The pressure at which the minimum direct gap of Sc2BeP2S (P-6m2) reaches 1.34 eV, within 0.01 eV, is sought. It is determined by calculations with r2SCAN in VASP. Runs are limited to the following settings: 0, 1.5, 3 and 6 GPa.

The first run, at 6 GPa, gives 1.23 eV.

The first run was made at an extreme of the available settings, and the value obtained was too low. Only the settings on one side therefore remain, and 1.5 GPa is taken next. It gives 1.40 eV.

A linear estimate from the last two results places the target near 3.1 GPa. The closest setting available is 3 GPa, which yields 1.34 eV.

The result agrees with the target, 1.34 eV, to within the tolerance. The search is therefore stopped.